# WMoSe4 (single layer): biaxial strain in its plane needed for a given minimum direct gap

Goal: find the biaxial strain in its plane at which the minimum direct gap of WMoSe4 (single layer) reaches 1.704 eV, within 0.009 eV. Calculated with GFN1-xTB in tblite 0.8.0. We can compute at -0.5, 0, +0.5 and +1 % and at no other settings.

Initial setting 0 %. Got 1.642 eV. Under the target. A second setting is needed, +1 %. Result is 1.516 eV. By a straight line through the last two points, the target lies at about -0.49 %. The run at -0.5 %, the closest setting available, gives 1.705 eV. This is within the tolerance of the target. The search ends.